This search looks for the thickness of a film with (11-20) faces at which NaCoO2 (R-3m) reaches a mean nearest-neighbour distance of 1.957 Å, within 0.001 Å. I ran the calculations with PBEsol in the unnamed plane-wave code. Calculations can be carried out at 4.3, 5.8, 7.2 and 8.7 Å and at no other setting.

At 8.7 Å, the first result was 1.974 Å.
I started at the end of the available range and got a value that was too high. That leaves only the settings on one side, and I continued with 7.2 Å, which gave 1.970 Å.
The last step went the right way but not far enough, so I ran 5.8 Å next. It gave 1.957 Å.
The result lies within the tolerance of the target, so no further runs are needed.